A target ionisation energy among films that contain silicon

Among 11 films that contain silicon, I searched for one whose ionisation energy is 4.95 eV to within 0.20 eV. Each candidate was calculated separately with PBE in SIESTA 5.4.2. Before these calculations, I relaxed all structures with PBEsol.

For each candidate, the band gap from earlier calculations is as follows.

```
candidate         crystal structure             film  band gap (eV)
SiGeO4(100)                 P-42_1m            6.5 Å           2.97
SiO2(001)                    rutile            5.4 Å           4.24
Mg2SiSnN4(100)                  I-4            9.4 Å           0.16
Si3C(11-20)                    P3m1            6.7 Å           0.15
Si2Sn(11-20)                   P3m1  8.2 Å, H-capped           1.24
HfSiO4(110)                I4_1/amd            9.3 Å           4.49
ZrSiC2(10-10)                P6_3mc           14.3 Å           0.33
NaSi2(001)                   P4_132            6.4 Å           0.22
Si2GeSnC2(11-20)               P3m1            5.2 Å           0.00
SiGeSn(11-20)                  P3m1  8.3 Å, H-capped           1.14
KAgSiO3(001)                   C2/c            7.5 Å           2.39
```

Among films that contain silicon, earlier results indicate that a larger band gap usually comes with a higher ionisation energy. This tells me which candidate to try.

My first calculation was for Si2GeSnC2(11-20). It gave 4.40 eV. To bring the value up, I picked ZrSiC2(10-10), with a larger band gap (0.33 eV), and got 2.84 eV. Contrary to the rule of thumb, ZrSiC2(10-10) lies further from the target. The band gap is evidently not all that counts, and I went on with further candidates. To bring the value up, I picked KAgSiO3(001), with a larger band gap (2.39 eV), and got 5.04 eV. That matches the target of 4.95 eV within the tolerance, so this is the crystal I was after.